## Search for a target ionisation energy among films with (100) faces

The aim is to find which of 11 films with (100) faces has an ionisation energy of 5.710 eV, within 0.100 eV. The ionisation energy is calculated with r2SCAN in the unnamed code, one candidate at a time. From earlier calculations, the band gap is known for every candidate. The values are shown below.

```
candidate          crystal structure                     film  band gap (eV)
Ga3As2P(100)                   I-4m2                    8.0 Å            1.3
BiVO4(100)                  I4_1/amd                    3.7 Å            3.7
BeCdSn2P4(100)                   I-4                   14.2 Å            0.2
TaZn2N3(100)                  Cmc2_1                   14.6 Å            2.6
Ba6Sr5Pb4S15(100)                  –  11 Å, Pb at the surface            1.5
Cu2SnTe3(100)                   Imm2                    4.3 Å            0.5
Cd6TeS5(100)                      C2                   12.6 Å            1.7
CO2(100)                    P4_12_12                    6.0 Å            5.5
GaAg2BS4(100)                    I-4                    5.5 Å            1.9
Sc3GaN4(100)                  I4/mmm                    6.7 Å            1.4
MgAg2GeTe4(100)                I-42m                    6.3 Å            1.7
```

Earlier results for films with (100) faces indicate that the band gap and the ionisation energy mostly rise together. Candidates with a larger band gap are therefore expected to have a higher ionisation energy.

The calculation for CO2(100), the first candidate, gives 8.985 eV. Since the result is above the target, a crystal with a smaller band gap is chosen next. This is GaAg2BS4(100), whose band gap is 1.9 eV, and its result is 5.597 eV. Since the result is below the target, a crystal with a larger band gap is chosen next. This is TaZn2N3(100), whose band gap is 2.6 eV, and its result is 5.754 eV. This is close enough to the target of 5.710 eV, and the search among the crystals ends here.